For PbSe (rock salt), we search for the pressure that gives a band gap of 0.67 eV, with a tolerance of 0.01 eV. The calculations use G0W0@PBE in VASP 6.6.1. Before running these calculations, we relaxed all structures with r2SCAN. The available settings are 0, 1, 2 and 4 GPa. Nothing in between can be computed.

We start at 0 GPa and get 0.73 eV. The first run used the setting at one end of the range, and its result was already too high. That leaves only the settings on one side, so the next run uses 2 GPa, which gives 0.61 eV. A straight line through the last two runs reaches the target at about 1.0 GPa. The nearest setting available is 1 GPa, which gives 0.67 eV. The result lies within the tolerance, which completes the search.